## Crystals that contain aluminium: selection of a candidate by band gap

This search examines 13 crystals that contain aluminium for a band gap of 1.532 eV, with a tolerance of 0.100 eV. Each candidate is calculated individually with HSE06, using VASP 6.6.1. The crystal structures used in these calculations had previously been relaxed with rev-vdW-DF2.

The candidates are listed below together with their mean atomic mass, which is known beforehand.

\begin{tabular}{lrr}
\hline
candidate & structure & mean atomic mass (u) \\
\hline
AlBN2 & Cmm2 & 16.45 \\
AlInBN3 & P3m1 & 32.44 \\
AlGaBN3 & P3m1 & 24.92 \\
AlBP2 & P-62m & 24.93 \\
Al2TlPC & P4mm & 60.27 \\
AlB2N3 & P6\_3/mcm & 15.10 \\
AlBSb2 & Pmma & 70.33 \\
Al2Ge2Te5 & P-3m1 & 93.02 \\
Al3B3PN5 & P3m1 & 17.87 \\
AlBPN & P3m1 & 20.69 \\
Al2PI & P-6m2 & 52.96 \\
Al3B3SbN5 & P3m1 & 25.43 \\
AlFeBi2O6 & Pmm2 & 59.68 \\
\hline
\end{tabular}

In earlier results for crystals that contain aluminium, the crystals with a higher mean atomic mass mostly have a smaller band gap. The search makes use of this.

The first candidate is AlBP2, with a calculated band gap of 0.000 eV. As the result falls short of the target, the next candidate should have a lower mean atomic mass. AlB2N3, at 15.10 u, is chosen and yields 4.260 eV. According to a linear estimate based on the last two results, the target corresponds to a mean atomic mass of about 21.39 u. AlBPN, at 20.69 u, is the closest candidate remaining and gives 0.000 eV. A linear estimate from the last two results places the target near a mean atomic mass of 18.68 u. The nearest remaining candidate is Al3B3PN5, with 17.87 u, which yields 0.643 eV. This is too low, so a crystal with a lower mean atomic mass is taken next. The choice is AlBN2, with a mean atomic mass of 16.45 u, and it gives 3.517 eV. No untried candidate has a mean atomic mass between 16.45 u and 17.87 u, which is the range indicated by the results so far and by the rule guiding the search. The search is therefore closed after five runs. The closest result was 0.643 eV, for Al3B3PN5.